For MgZnAsF (P3m1), the pressure is sought that gives a lattice parameter a of 4.47 Å, with a tolerance of 0.01 Å. All runs use PBE+D3(BJ)-ATM in the unnamed plane-wave code. The available settings are limited to 0, 2, 4 and 6 GPa, and each run uses one of these.

At 4 GPa the first result is 4.40 Å.

At this stage the result is too low, and pressure usually shortens the lattice parameters. Setting 2 GPa is therefore run next. It gives 4.47 Å. This meets the target of 4.47 Å within the tolerance, and the search stops here.